The task is to locate the biaxial strain in the (0001) plane for which the density of Bi3SbTe6 (R3m) equals 7.386 g/cm³, with a tolerance of 0.008 g/cm³. All runs use PET-MAD-S 1.6+D3(BJ) in UPET 0.3.1. Runs can be carried out at -1.5, -1, -0.5 and 0 %, and at no other settings.

For the first run, at 0 %, the value obtained is 7.296 g/cm³. It is known that stretching a crystal usually lowers its density. With the current value too low, the search therefore continues at −1 %, where the result is 7.368 g/cm³. Further along in the same direction, at −1.5 %, the calculation gives 7.408 g/cm³, as the previous step was too short. The target 7.386 g/cm³ falls between the results for −1.5 % and −1 %, which are adjacent settings. Both miss the tolerance. Closest: −1 %, at 7.368 g/cm³. A straight line between the two results crosses the target near −1.22 %.